# Selecting from crystals of space group C222 by mean nearest-neighbour distance

This search asks which of 17 crystals of space group C222 reaches a mean nearest-neighbour distance of 2.5281 Å, within 0.0400 Å. The mean nearest-neighbour distance is computed for a single candidate at each step, with PBEsol in VASP. The candidates and their mean atomic mass, which is known in advance, are as follows.

| candidate | mean atomic mass (u) |
|---|---|
| Ge2Te6C | 102.5 |
| ZrNi3Si8 | 41.0 |
| Al4Ni2W3 | 86.3 |
| Ti2GeO6 | 29.4 |
| Al8NiAgIr2 | 63.9 |
| Hf2GeO6 | 58.4 |
| Hg5TeSe2S2 | 135.3 |
| Hf2CoPt3Si4 | 111.3 |
| Zr2HfNbO8 | 48.5 |
| AlGaInP3 | 50.7 |
| Zn3CdP8 | 46.4 |
| Ti2NbWO8 | 41.7 |
| PdPtPb8 | 195.9 |
| InBSb2 | 92.3 |
| Zr3TiO8 | 37.5 |
| Ti2NbGe6 | 69.4 |
| AlSi2O6 | 19.9 |

Earlier results give us a hint for crystals of space group C222. Those whose mean atomic mass is higher mostly have a mean nearest-neighbour distance that is larger, so we pick candidates with that in mind.

1. Our first calculation is for AlGaInP3, and it gives a mean nearest-neighbour distance of 2.3968 Å.
2. Since the result is below the target, we pick a crystal with a higher mean atomic mass, namely Ti2NbGe6 (69.4 u). It gives 2.6492 Å.
3. From a straight line through the last two points, the target should sit at a mean atomic mass of about 60.4 u. Hf2GeO6, at 58.4 u, is the closest one left and gives 1.8258 Å.
4. The last two results, joined by a straight line, call for a mean atomic mass of about 67.8 u. We take Al8NiAgIr2, the nearest remaining match at 63.9 u, and get 2.5334 Å.

With this result within the tolerance, we have found our crystal after four runs in total.